**Minimum direct gap of PbSe (rock salt) as a function of pressure**

We want the pressure that brings the minimum direct gap of PbSe (rock salt) to 0.3 eV. A deviation of up to 0.1 eV is accepted. The runs use B3PW91, in PySCF. The structures were relaxed beforehand with r2SCAN. Calculations can be run at 0, 2, 4 and 6 GPa, and at no other setting.

A first calculation at 0 GPa gives 1.1 eV.

Starting at an extreme setting gave a value that was too high. Only one direction is now open. The next run uses 4 GPa and returns 0.9 eV.

The value moved towards the target but did not reach it. So we carry on to 6 GPa. It gives 0.3 eV.

This is within the tolerance, so the search ends.